Calculations with WC in Quantum ESPRESSO were run on one candidate at a time to find which of 9 crystals that contain caesium had a minimum direct gap of 0.91 eV, within 0.05 eV. These calculations started from structures that had already been relaxed with PBEsol.

The table below gives the known mean atomic mass of each candidate.

| candidate | mean atomic mass (u) |
|---|---|
| Cs2GePbI6 (Fm-3m) | 130.71 |
| CsInS2 (R-3m) | 77.96 |
| Cs2SeBr6 (Fm-3m) | 91.58 |
| Cs2GePbCl6 (Fm-3m) | 75.84 |
| CsO (P-62m) | 74.45 |
| Cs2ZrI6 (Fm-3m) | 124.27 |
| CsKAgBiBr6 (F-43m) | 96.83 |
| Cs2GePbBr6 (Fm-3m) | 102.51 |
| Cs2BrClO6 (Cm) | 47.72 |

Earlier results for crystals that contain caesium showed that those with a higher mean atomic mass mostly had a smaller minimum direct gap. This guided the choice of candidates.

The first candidate was CsO, with a minimum direct gap of 2.08 eV. Since the last result exceeded the target, Cs2GePbBr6 was tried next, as its mean atomic mass of 102.51 u was higher. It gave 0.88 eV. Its result lay close enough to the target of 0.91 eV, so this was the crystal that was looked for.